## Pressure and the lattice parameter a of Al7CoCu4 (Cmm2)

Search for the pressure that brings the lattice parameter a of Al7CoCu4 (Cmm2) to 4.5377 Å, within 0.0070 Å. The values are calculated with LDA in CP2K 2026.2. Runs can be made only at 0, 4, 8 and 16 GPa. Settings in between cannot be run.

At 0 GPa, the first run gives 4.6085 Å. Because pressure usually shortens the lattice parameters and the current value is too high, the next setting to try is 8 GPa. This yields 4.5333 Å. That meets the tolerance, and the search stops after two runs. For exactly 4.5377 Å, interpolation gives about 7.53 GPa.